We sought, among 8 crystals that contain aluminium, a crystal with a minimum direct gap of 1.293 eV to within 0.100 eV. Candidates were calculated one after another with LDA using VASP. Values of the mean nearest-neighbour distance from earlier calculations are collected for all candidates in the following table.

```
candidate           mean nearest-neighbour distance (Å)
Sc2AlGaO6 (Cm)                                    1.897
Ca2TaAlO6 (P4/mmm)                                2.015
AlBN2 (P-4m2)                                     1.682
LaYAl2O6 (Imm2)                                   1.963
Al2GaN3 (P6_3mc)                                  1.892
BaZrAl2O6 (R32)                                   1.981
YAlN2 (I4_1/amd)                                  2.030
Al3In2As5 (R3m)                                   2.483
```

The choice of candidates was guided by earlier results for crystals that contain aluminium, in which a larger mean nearest-neighbour distance mostly goes with a smaller minimum direct gap.

The first candidate, LaYAl2O6, gives a minimum direct gap of 4.073 eV. The value lies above the target. The next candidate, YAlN2, has a larger mean nearest-neighbour distance of 2.030 Å and gives 0.997 eV. Linear estimation from the two most recent results points to a mean nearest-neighbour distance of about 2.024 Å. Among the remaining crystals, Ca2TaAlO6, with 2.015 Å, is closest and gave 2.225 eV. With the target set at 1.293 eV, the search did not yield a matching crystal. The rule applied throughout, together with the results obtained, constrains the mean nearest-neighbour distance of the wanted crystal to lie between 2.015 Å and 2.030 Å. None of the candidates not yet examined falls in this window, and the best approximation remains YAlN2, with 0.997 eV.